Which of 10 crystals of space group P1 has a band gap of 4.0 eV, within 0.1 eV? The band gap is calculated for one candidate at a time with HSE06@PBE in GPAW. All structures were taken from an earlier relaxation with r2SCAN.

Known values of mean atomic mass for all candidates:

```
candidate	mean atomic mass (u)
Zn2Ag4Si2S7O	53.7
Ge2SnS4O2	47.1
La2B4BrClO8	35.3
Rb4B4Se5S7	50.2
CdHg5Se6	132.4
CdHg5S6	109.0
CdHg5Te6	156.7
Ta6NbSbN8O8	64.2
Al5Ga3As8	59.0
KIO3	42.8
```

Earlier results for crystals of space group P1 show that those with a higher mean atomic mass mostly have a smaller band gap. This guides the choice.

The search starts with Al5Ga3As8, which yields 2.1 eV.

This is too low, so the next candidate has a lower mean atomic mass: La2B4BrClO8, at 35.3 u. It gives 6.6 eV.

A linear estimate from the last two results places the target near a mean atomic mass of 49.0 u. The closest candidate left is Rb4B4Se5S7, at 50.2 u, which yields 2.9 eV.

A straight line through the last two results puts the target at a mean atomic mass of about 45.8 u. Of the remaining candidates, Ge2SnS4O2 comes nearest (47.1 u) and gives 2.5 eV.

The result for Ge2SnS4O2 moved away from the target, against the rule of thumb, so the mean atomic mass is not all that counts. The search continues. Since the value falls short of the target, we pick KIO3, with a lower mean atomic mass of 42.8 u. Its result is 4.0 eV.

With this result, the crystal fits the target of 4.0 eV, and no further candidates are needed. The search took five runs.